Si5Ge6Sn (Pm): share of Ge replaced by C needed for a given mean nearest-neighbour distance

The share of Ge replaced by C is sought at which the mean nearest-neighbour distance of Si5Ge6Sn (Pm) comes to 1.92 Å, to within 0.01 Å. Runs use r2SCAN with VASP. The answer is limited to the computed settings, which are 0, 16.7, 66.7, 83.3 and 100 %.

First run: 66.7 %, giving 1.98 Å. Too high so far. A second run at 16.7 % fixes the direction and gives 2.25 Å. Drawing a straight line through the last two runs puts the target near 78 %. The closest available setting is 83.3 %, which gives 1.96 Å. The last two results, joined by a straight line, point to about 92 %. At 100 %, the nearest setting, the result is 1.90 Å. The search ends without a setting that satisfies the tolerance. The results for the neighbours 83.3 % and 100 % lie on either side of 1.92 Å. The better of the two is 100 %, at 1.90 Å. Linear interpolation between them suggests a setting of about 94 %.